### Screening crystals that contain iron for a target net spin moment per atom

Which of these 10 crystals that contain iron has a net spin moment per atom of 1.75 μB, within 0.06 μB? We calculate the net spin moment per atom one candidate at a time, using vdW-DF-cx in SIESTA 5.4.2. From earlier calculations, the mean nearest-neighbour distance of every candidate is known. It is listed below.

| candidate | structure | mean nearest-neighbour distance (Å) |
|---|---|---|
| AlFeBi2O6 | C2/m | 2.00 |
| BaSr2CdFe2O6 | Cm | 2.11 |
| Fe3Pt | Cu3Au type | 2.60 |
| FeRuBi2O6 | C2/m | 2.04 |
| FeNi | R-3m | 2.48 |
| FeNiPdPt | Pmmm | 2.63 |
| ScFeBi2O6 | C2/m | 2.02 |
| FeCoPdRh | Pmmm | 2.61 |
| Ba2SrCdFe2O6 | C2/m | 2.14 |
| Sr3CdFe2O6 | C2/m | 2.11 |

The choice follows a trend seen in earlier results. For crystals that contain iron, those with a larger mean nearest-neighbour distance mostly have a larger net spin moment per atom.

We start with Ba2SrCdFe2O6. Result: 0.55 μB. Too low. Next is a crystal with a larger mean nearest-neighbour distance: Fe3Pt, at 2.60 Å. It gives 2.02 μB. By a straight line through the last two results, the target lies near 2.52 Å in mean nearest-neighbour distance. FeNi (R-3m) is closest at 2.48 Å. It gives 1.56 μB. Search closed. Based on the results so far and the search rule, the target crystal should have a mean nearest-neighbour distance between 2.48 Å and 2.60 Å. No untried candidate falls in that range. The closest result was that of FeNi (R-3m), at 1.56 μB.